This entry searches for the biaxial strain in the (001) plane at which the minimum optical phonon frequency of BN (zinc blende) is 1005.3 cm⁻¹, allowing 4.0 cm⁻¹. PBE calculations in Quantum ESPRESSO supply the values. Runs are possible only at the following settings: -2, -1, +1 and +2 %.

The run at −1 % comes out at 1041.0 cm⁻¹.

This is above the target. To see how the value responds, I run at −2 % as well and get 1055.7 cm⁻¹.

The straight line through the two latest points crosses the target at roughly +1.4 %. At +1 %, the nearest setting, the value is 1003.1 cm⁻¹.

The result is within the tolerance, so no further runs are needed. The search took three runs in total.